# Finding the pressure that gives SiHCl2 (P2_1/c) a chosen minimum optical phonon frequency

The question is at which pressure the minimum optical phonon frequency of SiHCl2 (P2_1/c) reaches 57.14 cm⁻¹, within 1.00 cm⁻¹. Calculations with rVV10 in the unnamed plane-wave code answer it. Runs are available only at the following settings: 0, 2, 4 and 6 GPa.

At 0 GPa the result is 35.99 cm⁻¹.

The first setting tried was the outermost one available. The value it produced was too low. Only one direction is left open. The next run uses 2 GPa and returns 49.12 cm⁻¹.

By a linear estimate, the target lies near 3.2 GPa. The next run uses 4 GPa, which is nearest. It gives 56.53 cm⁻¹.

This is close enough to the target. No further runs are needed.

The following table records each run described above, from first to last.

| pressure (GPa) | min. optical phonon at Γ (cm⁻¹) |
|---|---|
| 0 | 35.99 |
| 2 | 49.12 |
| 4 | 56.53 |